**Worked exercise: searching crystals that contain antimony for a given band gap**

Our target is a band gap of 3.656 eV, with a tolerance of 0.100 eV. The candidates are 10 crystals that contain antimony. We compute their band gaps one by one with PBE0@PBE in GPAW. Before these calculations, all structures had been relaxed with PBE. The mean atomic mass of each candidate is already known. It is listed below.

\begin{tabular}{lrr}
\hline
candidate & structure & mean atomic mass (u) \\
\hline
Al2InSb3 & P3m1 & 89.01 \\
Ca2Cd2SbAsI2 & Fmm2 & 94.43 \\
Sr3LiSbO6 & R-3c & 44.32 \\
Rb2Al2Sb2O7 & P-3m1 & 44.65 \\
Al3SbAs2 & P3m1 & 58.76 \\
Sn2BiSbO7 & Imma & 61.83 \\
NaSbO3 & R-3 & 38.55 \\
Al6Sb2AsP3 & C2 & 47.77 \\
Al4SbAsP2 & Pmm2 & 45.82 \\
K2Sn2SbAs & P3m1 & 85.38 \\
\hline
\end{tabular}

We can use a trend found in earlier results for crystals that contain antimony. In these crystals, the band gap is mostly smaller where the mean atomic mass is higher. That guides our choice. The first candidate is Al2InSb3. Its band gap comes out as 1.733 eV. The result falls short of the target. The next candidate should have a lower mean atomic mass. We take Sn2BiSbO7, whose mean atomic mass is 61.83 u, and obtain 3.719 eV. This is within the tolerance. So this crystal is the one we were looking for.